### Finding the pressure that gives GeSn (I-4m2) a chosen mean nearest-neighbour distance

We want to find the pressure at which GeSn (I-4m2) has a mean nearest-neighbour distance of 2.760 Å, give or take 0.003 Å. To do so, we run calculations with PBEsol in GPAW. Only the following settings can be computed: 0, 2, 4 and 6 GPa.

A first calculation at 0 GPa yields 2.826 Å.

The value so far is too high. Since pressure usually brings the atoms closer together, the next setting to try is 4 GPa, on the side this points to. It gives 2.779 Å.

Drawing a straight line through the two most recent results points to about 5.6 GPa. We take the closest setting, 6 GPa, and get 2.759 Å.

That result lies within the tolerance, and the search ends here, after three runs.